We look for a crystal with a minimum direct gap of 0.69 eV, give or take 0.10 eV, among 11 crystals that contain oxygen. The calculations use revPBE+D3(BJ) in GPAW 26.7.0 and are done for one candidate at a time. Before these calculations, the structures were relaxed with a different method, PBE.

The mean atomic mass is already known for every candidate, as listed below.

| candidate | structure | mean atomic mass (u) |
|---|---|---|
| RbLi6BiO6 | R-3m | 30.9 |
| MgZnGeO4 | I2_12_12_1 | 32.3 |
| K2SeO | P-6m2 | 43.3 |
| Cu2O | Pn-3m | 47.7 |
| SnSiO4 | P2_1 | 35.1 |
| SrLi2MgP2O8 | P-3 | 22.6 |
| CsLi6BiO6 | R-3m | 34.3 |
| KLi6BiO6 | R-3m | 27.6 |
| Mg2ZnCdO4 | Pm | 36.3 |
| SiSn2CO8 | C2 | 33.8 |
| AlInCu2O4 | P-3m1 | 41.6 |

Since earlier results for crystals that contain oxygen show the minimum direct gap mostly falling as the mean atomic mass rises, we choose candidates with this in mind.

For the first candidate, Cu2O, we obtain a minimum direct gap of 0.49 eV. The value falls short, which points to a crystal with a lower mean atomic mass. For K2SeO (mean atomic mass 43.3 u) the calculation yields 0.53 eV. From a straight line through the last two results we estimate a mean atomic mass of 25.7 u. The nearest candidate left is KLi6BiO6, with 27.6 u, giving 1.63 eV. The linear estimate from the last two results is a mean atomic mass of about 41.0 u. We take AlInCu2O4, whose mean atomic mass of 41.6 u is nearest, and obtain 1.26 eV. Let us take stock. The rule behind the search, applied to the results we have, says the wanted crystal should have a mean atomic mass from 41.6 u to 43.3 u. Checking the untried candidates shows that none has a value there. The search therefore finishes without a match, and the closest result is still K2SeO's, at 0.53 eV.